Search for a target estimated Vickers hardness among crystals that contain phosphorus

This section searches 10 crystals that contain phosphorus for a crystal with an estimated Vickers hardness of 5.68 GPa, allowing a deviation of 0.10 GPa. Calculations with PBEsol in the unnamed plane-wave code are carried out for one candidate after another. Earlier calculations give the mean nearest-neighbour distance of each candidate, as listed in the following table.

```
candidate	structure	mean nearest-neighbour distance (Å)
Ga2InAsP2	Cc	2.41
Al2In4SbAs4P	P1	2.50
AlGa2AsP2	Imm2	2.37
AlGa2In3Sb4P2	C2	2.57
GaP	R-3m	2.29
Ga4SbAsP2	I-4	2.41
GaIn3SbP3	R3m	2.49
GaIn3As2P2	P-4m2	2.52
Al4SbAs2P	R3m	2.45
Al2InAsP2	Cm	2.41
```

Earlier results for crystals that contain phosphorus indicate that the mean nearest-neighbour distance and the estimated Vickers hardness mostly move in opposite directions. Candidates with a larger mean nearest-neighbour distance are therefore expected to have a lower estimated Vickers hardness.

1. The first candidate is Al2InAsP2, whose estimated Vickers hardness comes out as 5.86 GPa.
2. Since the result is above the target, a crystal with a larger mean nearest-neighbour distance is chosen next. This is Al4SbAs2P, whose mean nearest-neighbour distance is 2.45 Å, and its result is 5.63 GPa.

Since this result is within the tolerance of the target value, the search among the candidates is complete.